The aim is to find the biaxial strain in the (0001) plane that brings the strain normal to the plane of Ga2In2Se3S (P3m1) to -1.09 %, within 0.10 %. Each run is a MACE-MPA-0+D3(BJ) calculation in MACE. For reference, the available settings are -2, -1, +1 and +2 %, and no others.

The search starts at -2 %, with a result of 0.89 %. A value that is too high calls for a change of setting, and a crystal that is stretched in a plane usually gets thinner across it. The next choice is +1 %, with a result of -0.51 %. The last two points define a straight line that meets the target at about +2.2 %. At +2 %, the closest available setting, the value is -1.02 %. With -1.02 % at +2 %, the target is met.

All runs described so far appear in the following table, in the order they were carried out.

```
strain (%)  normal strain (%)
-2                       0.89
1                       -0.51
2                       -1.02
```